At which strain along [100] under uniaxial stress does the volume per atom of Pt4Si3Ge (Pm) come to 15.736 Å³, within 0.009 Å³? PET-OMat-S calculations in UPET were used to find out. Only the settings -2.4, -1.2, 0, +1.2 and +2.4 % were available for runs.

At -2.4 %, the initial run yielded 15.615 Å³. The last result was too low. The next setting, 0 %, was chosen on the side indicated by the fact that stretching a crystal usually gives it more volume. It gave 15.695 Å³. A straight line through the last two runs reached the target at about +1.2 %. The nearest available setting was +1.2 %, which gave 15.740 Å³. This was within the tolerance, and the search ended after three runs.